This report covers a search among 8 crystals that contain gallium for an effective electron mass of 0.391 mₑ within 0.010 mₑ. Each candidate is calculated separately with PBEsol in SIESTA. Relaxation of the structures had been done separately with r2SCAN. Table of band gaps for all candidates, taken from earlier calculations:

```
candidate   structure  band gap (eV)
BaZrGa2O6      P4/mmm           1.54
Mg2GaAgS4      Pmn2_1           2.31
Li2AlGaO4          Pc           4.15
Ga3AlN4            Pm           2.49
GaInO3           Pnma           1.69
LiGaO2         Pna2_1           3.27
GaAlAs2          P3m1           1.00
Al2GaIn3N6         Cm           0.98
```

Earlier results for crystals that contain gallium show that those with a larger band gap mostly have a larger effective electron mass. This guides the choice of candidates.

1. Run 1: Li2AlGaO4, 0.438 mₑ.
2. The value exceeds the target. Next is LiGaO2, which has a smaller band gap (3.27 eV). Result: 0.395 mₑ.

The value agrees with 0.391 mₑ within tolerance, which identifies this crystal as the one being searched for.